## NbWS4 (single layer): finding the biaxial strain in its plane that gives a chosen density of states near the Fermi level

At what biaxial strain in its plane does the density of states near the Fermi level of NbWS4 (single layer) reach 0.846 states/eV per atom, within 0.007 states/eV per atom? Calculations with GFN1-xTB in tblite answer this question. Calculations can be run only at the settings 0, +1.2, +2.4 and +3.6 %.

At +3.6 %, the calculation yields 0.932 states/eV per atom. The opening run sat at one end of the range of settings. Its value is too high. This leaves only the settings on one side. The search continues with +2.4 %, which yields 0.898 states/eV per atom. A further step in the same direction is needed. The run at +1.2 % gives 0.850 states/eV per atom. The result falls within the tolerance around the target. The search is complete after three runs.

The following table gathers the runs just described. Their order is the order of execution.

\begin{tabular}{lr}
\hline
strain (\%) & DOS within 0.2 eV of the Fermi level (states/eV per atom) \\
\hline
3.6 & 0.932 \\
2.4 & 0.898 \\
1.2 & 0.850 \\
\hline
\end{tabular}